Here we search for the pressure that brings the lattice parameter a of MgZnNi (Imma) to 4.7934 Å within 0.0080 Å, using PBEsol in VASP. We can only run the calculation at the following settings: 0, 3, 6, 9 and 12 GPa.

The first run, at 0 GPa, gives 4.9123 Å. At this point the value is too high. Recall that pressure usually shortens the lattice parameters. Following this, we move to 6 GPa, which gives 4.8260 Å. From the last two runs, a straight line suggests 8.3 GPa. We take the nearest available setting, 9 GPa, and obtain 4.7900 Å. This is close enough to 4.7934 Å, so the search is complete after three runs.